## Locating a desired substitution energy among point defects in crystals that contain carbon

We screened 12 point defects in crystals that contain carbon for a substitution energy of -1.401 eV, within 0.200 eV, by calculating one candidate at a time with MACE-MPA-0 in MACE 0.3.16. Values of the change in volume per atom from earlier calculations were available for all candidates and are given below.

\begin{tabular}{lrrr}
\hline
candidate & crystal structure & defect & change in volume (\%) \\
\hline
Nb2AsC & P6\_3/mmc & P-doped, cell of 32 atoms & -0.76 \\
SiC & P6\_3mc & Cr-doped, cell of 48 atoms & 0.24 \\
ScTaC2 & R-3m & B-doped, cell of 28 atoms & 0.94 \\
Ta2VC3 & Immm & Pb-doped, cell of 30 atoms & 2.40 \\
Ta4NbC4 & I4/m & N-doped, cell of 36 atoms & -0.29 \\
Zr4C3N & R-3m & S-doped, cell of 32 atoms & 2.40 \\
Ti4CN & I-4m2 & O-doped, cell of 30 atoms & -0.33 \\
TaCr3CN3 & P3m1 & Si-doped, cell of 32 atoms & 2.37 \\
Zr3CN & R3c & S-doped, cell of 30 atoms & 2.50 \\
NbAlWC & P6\_3mc & Cd-doped, cell of 32 atoms & 1.23 \\
Ti3CN2 & P-3m1 & S-doped, cell of 24 atoms & 4.50 \\
SiPbC2 & P-4m2 & In-doped, cell of 32 atoms & 2.32 \\
\hline
\end{tabular}

Among point defects in crystals that contain carbon, a larger change in volume per atom had mostly gone with a higher substitution energy in earlier results, and this was used to select the next candidate.

The search started with Cd-doped NbAlWC and obtained 1.147 eV. As the result was too high, O-doped Ti4CN followed, with a smaller change in volume per atom of -0.33 %. It gave -1.615 eV. A linear estimate from the last two results indicated a change in volume per atom of about -0.21 %. The nearest remaining candidate, N-doped Ta4NbC4 (-0.29 %), yielded -0.663 eV. The interval from -0.33 % to -0.29 % in change in volume per atom was indicated by the results and the search rule as the location of the wanted crystal. No untried candidate lay within it, so the search was closed. The closest computed value was that of O-doped Ti4CN, -1.615 eV.